We want a crystal among 15 crystals that contain molybdenum whose elastic constant C11 is 106 GPa to within 20 GPa. Each candidate is calculated separately with MACE-MPA-0 in MACE.

Each candidate's volume per atom is already available from earlier calculations, as shown here.

| candidate | volume per atom (Å³) |
|---|---|
| WMoSiC (P3m1) | 12.47 |
| Cd6Mo (Fm-3m) | 21.89 |
| Cd2MoSiO6 (Fm-3m) | 11.15 |
| Na2ReMoO6 (R-3) | 12.04 |
| Co2RhMo (P4/mmm) | 12.70 |
| MoB2 (I4_1/amd) | 8.68 |
| TiCu2Mo (P4mm) | 13.96 |
| CoCuMo2 (P3m1) | 13.96 |
| TiMoN (R3m) | 12.03 |
| TiMo2 (cubic Laves) | 16.68 |
| Ti2WMoC2 (P3m1) | 12.37 |
| CoRu2Mo (P-6m2) | 13.57 |
| VMoC2 (P4/mmm) | 9.77 |
| Mn6CoMo (P-6m2) | 11.52 |
| InMo4Se8 (F-43m) | 21.83 |

Earlier calculations on crystals that contain molybdenum show volumes per atom and elastic constants C11 mostly moving in opposite directions: a larger volume per atom tends to come with a lower elastic constant C11. The search relies on this.

The first calculation, for MoB2, gives an elastic constant C11 of 490 GPa.

Since the value exceeds the target, we pick TiMo2, with a larger volume per atom of 16.68 Å³. Its result is 278 GPa.

This is too high, so the next candidate has a larger volume per atom: InMo4Se8, at 21.83 Å³. It gives 111 GPa.

This crystal is the one that was looked for, so the search ends after three runs.